# Which of the crystals that contain indium has the wanted density

We search 15 crystals that contain indium for a density of 5.854 g/cm³, within 0.200 g/cm³, calculating one candidate at a time with r2SCAN in VASP. The mean atomic mass of each candidate is already known and listed below.

<table>
<tr><th>candidate</th><th>mean atomic mass (u)</th></tr>
<tr><td>AlIn2As2P (I-4m2)</td><td>72.9</td></tr>
<tr><td>In5Ag4Au3 (Cm)</td><td>133.0</td></tr>
<tr><td>SrInSn (P6_3/mmc)</td><td>107.0</td></tr>
<tr><td>AlIn3SbP3 (Amm2)</td><td>73.3</td></tr>
<tr><td>Y2Sc3InN6 (C2/m)</td><td>42.6</td></tr>
<tr><td>InAu3Sb2 (I4/mmm)</td><td>158.2</td></tr>
<tr><td>InCu2 (C2/m)</td><td>80.6</td></tr>
<tr><td>In2BiP (R3m)</td><td>117.4</td></tr>
<tr><td>ScIn3Bi2N6 (C2)</td><td>74.3</td></tr>
<tr><td>AlIn2SbN2 (Imm2)</td><td>67.7</td></tr>
<tr><td>ScAlIn2N4 (Cmmm)</td><td>44.7</td></tr>
<tr><td>Sc2InPd (F-43m)</td><td>77.8</td></tr>
<tr><td>GaIn2Te2Se (Immm)</td><td>105.6</td></tr>
<tr><td>YIn3Te4 (I422)</td><td>118.0</td></tr>
<tr><td>In6As5P (Cm)</td><td>91.2</td></tr>
</table>

The choice of candidate follows a pattern seen earlier for crystals that contain indium. Where the mean atomic mass is higher, the density is mostly higher as well.

For Y2Sc3InN6, calculated first, the result is 5.558 g/cm³. To raise the result, we choose AlIn2SbN2, whose mean atomic mass of 67.7 u is higher. The calculation gives 5.931 g/cm³. Its value matches the target of 5.854 g/cm³ within the tolerance, so this is the crystal the search looked for.